Among 14 crystals that contain magnesium, which one has a volume per atom of 17.44 Å³, to within 1.00 Å³? Candidates are calculated one after the other with PBE in the unnamed plane-wave code. The mean atomic mass is already known for each candidate and is listed in the following table.

\begin{tabular}{lr}
\hline
candidate & mean atomic mass (u) \\
\hline
Mg3Al (P6\_3/mmc) & 24.97 \\
MgZnSi2P3N (P1) & 31.60 \\
MgCdTe2 (P3m1) & 97.98 \\
MgIn3 (I4/mmm) & 92.19 \\
Mg6AlSn (P-6m2) & 36.44 \\
MgZrTlAg (F-43m) & 106.94 \\
Mg3P2 (Pn-3m) & 26.97 \\
MgGeSb2 (Pna2\_1) & 85.11 \\
MgSi2GeO7 (C2) & 24.10 \\
Ca3Mg2 (P4/mbm) & 33.77 \\
Mg2ZnCdSe4 (Cm) & 67.79 \\
MgAuP (P-62m) & 84.08 \\
MgTiGeSnO6 (R3) & 35.95 \\
Mg2CuGeO4 (R3m) & 31.10 \\
\hline
\end{tabular}

In earlier results for crystals that contain magnesium, those with a higher mean atomic mass have mostly shown a larger volume per atom. The search makes use of this relation when selecting candidates. Starting with Mg6AlSn, the result obtained is 21.92 Å³. Since the result exceeds the target, the next candidate should have a lower mean atomic mass. MgSi2GeO7, at 24.10 u, is selected and yields 10.61 Å³. On a linear estimate from the last two results, the target corresponds to a mean atomic mass of about 31.55 u. The candidate nearest to this is MgZnSi2P3N, at 31.60 u, and the calculation gives 17.48 Å³. The value agrees with the target of 17.44 Å³ within the tolerance, so this crystal is the one being looked for.